Among 9 crystals that contain nitrogen, one with a minimum direct gap of 2.9 eV, to within 0.1 eV, is sought. Each candidate is calculated in turn with HSE06@PBE in GPAW 26.7.0. Geometries were taken from a prior relaxation with rVV10. The candidates and their known mean atomic masses are:

| candidate | structure | mean atomic mass (u) |
|---|---|---|
| Ga2B2AsN3 | Pmm2 | 34.8 |
| AlN | P6_3/mmc | 20.5 |
| AlB3N4 | Amm2 | 14.4 |
| InBN2 | Pmma | 38.4 |
| AlGaB2N4 | Pmm2 | 21.8 |
| B6PN5 | R32 | 13.8 |
| Pb4NClF4 | Cm | 95.4 |
| Al2B2AsN3 | Pmm2 | 24.1 |
| AlBN2 | Pmma | 16.5 |

Among crystals that contain nitrogen, a higher mean atomic mass has mostly gone with a smaller minimum direct gap in earlier results. The search uses this to pick the next candidate.

For Ga2B2AsN3, the first candidate, the minimum direct gap comes out as 1.9 eV. Since the value is below the target, B6PN5 is chosen for its lower mean atomic mass of 13.8 u. Its result is 2.8 eV. This is the crystal that was looked for, and the search ends.